Finding the biaxial strain in the (0001) plane that gives ZrVN2 (P-3m1) the wanted Fermi velocity

Problem: at which biaxial strain in the (0001) plane does the Fermi velocity of ZrVN2 (P-3m1) reach 3.85 ×10⁵ m/s, to within 0.05 ×10⁵ m/s? We answer this with PBE calculations in ABINIT 10.8.3. Keep in mind that the geometries come from a PBEsol relaxation carried out beforehand. Keep in mind that calculations are available only at -4.5, -3, -1.5 and 0 %, so the answer has to be one of these settings.

Starting at 0 %, we find 2.92 ×10⁵ m/s. A value that is too low at an extreme setting leaves only one direction open. Accordingly, -3 % was examined next, and it gave 3.56 ×10⁵ m/s. The linear estimate through the last two runs is about -4.4 %. At -4.5 %, the nearest setting available, the result is 3.83 ×10⁵ m/s. The result lies within the tolerance, and we are done.